A target density among crystals that contain nitrogen

The search looks among 12 crystals that contain nitrogen for one with a density of 10.2 g/cm³, within 0.1 g/cm³. Each candidate is calculated in turn with r2SCAN in the unnamed code. The mean atomic mass of each candidate is already known. It is listed below.

```
candidate  structure  mean atomic mass (u)
GaInAs2N4       P3m1                 48.80
TaNb2CN2        Imm2                 67.80
GaAlN2          Cmmm                 31.18
ZnMoN2      P6_3/mmc                 47.34
ZnGa2SnN4      I-42m                 47.45
Sc3AlInN5         Cm                 34.67
Zr3TiN4       I4/mmm                 47.20
TaNb3P2N2         Pm                 68.70
Nb3CrN4         Imm2                 48.34
GaInN2         P-3m1                 53.14
Ti2NbVN4        Cmmm                 36.95
YSc2In3N6       Imm2                 50.61
```

The search was guided by earlier results for crystals that contain nitrogen. In these, the density is mostly higher where the mean atomic mass is higher.

First, Nb3CrN4 is tried. It gives a density of 7.9 g/cm³. This is too low. A crystal with a higher mean atomic mass is next. This is TaNb2CN2, with a mean atomic mass of 67.80 u. It gives 10.3 g/cm³. This is the crystal that was looked for. No further crystals were checked.